### Identifying a crystal with a given effective hole mass among crystals of four elements

Sequential vdW-DF calculations in SIESTA are used to identify, among 11 crystals of four elements, a crystal with an effective hole mass of 2.836 mₑ within 0.060 mₑ. Structural relaxation was performed with PBE before the property calculations.

The minimum direct gap of the candidates, known from previous calculations, is listed below.

| candidate | structure | minimum direct gap (eV) |
|---|---|---|
| SnPb4SeS4 | I4mm | 0.547 |
| La2YScO6 | P3m1 | 3.658 |
| Y3Sc2AlN6 | P2/m | 0.368 |
| CuAgHgI4 | P222 | 0.791 |
| YSc2InN4 | I-4m2 | 0.887 |
| LiTa2AgO6 | Cmmm | 1.696 |
| Y4MgZnSe8 | F-43m | 0.859 |
| Sr2ZrPbO6 | Amm2 | 1.014 |
| YSc2AlN4 | I4/mmm | 0.497 |
| YScBi2O6 | P3m1 | 2.051 |
| ZrSn2Pb3O9 | Pmm2 | 1.680 |

The selection is guided by earlier results for crystals of four elements: in these, minimum direct gap and effective hole mass mostly increase together.

Starting with LiTa2AgO6, the effective hole mass is 0.905 mₑ. The last value lies below the target. Moving to a larger minimum direct gap, La2YScO6 (3.658 eV) is calculated, and 2.857 mₑ is obtained. With this result, the crystal matching the target of 2.836 mₑ is found.